Calculations with r2SCAN+rVV10 in the unnamed code are used to find the strain along [001] under uniaxial stress at which the transverse strain of Mn2Fe2Ni5Pt (P4mm) is -0.22 %, within 0.04 %. Calculations can be carried out only at -1, -0.5, +0.5 and +1 %.

The first run, at -1 %, gives 0.44 %. The current value is too high. It is known that a crystal that is stretched in one direction usually shrinks across it. The search therefore moves to +0.5 %, which yields -0.24 %. Since this is within the tolerance, the search terminates here, having required two runs.